**Which isotropic strain gives Hf (hcp) the wanted pressure**

I looked for the isotropic strain at which the pressure of Hf (hcp) comes to -3.3 GPa, within 0.3 GPa, using r2SCAN in the unnamed plane-wave code. Runs are possible only at +0.5, +1, +1.5, +2, +2.5 and +3 %.

The first run, at +2.5 %, gives -7.2 GPa. The value so far is too low. Since compressing the lattice raises the pressure, the next run was +2 %, which gave -5.9 GPa.

A straight line through the last two runs reaches the target at about +1.00 %. The nearest available setting is +1 %, which gives -3.1 GPa. This lies within the tolerance of the target, which ends the search.